## The density of MgS (rock salt) as a function of pressure

The aim was to find the pressure at which MgS (rock salt) has a density of 3.004 g/cm³, to within 0.020 g/cm³, using PET-OMAD-S calculations in UPET 0.3.1. Calculations are available only at 0, 5, 10 and 15 GPa, so the answer is limited to these settings.

The first run, at 0 GPa, gives 2.697 g/cm³. It is known that pressure raises the density. As the value so far is too low, the search turned to 10 GPa, where the result was 3.002 g/cm³. The target, 3.004 g/cm³, is thus reached within the tolerance after two runs, and the search ends.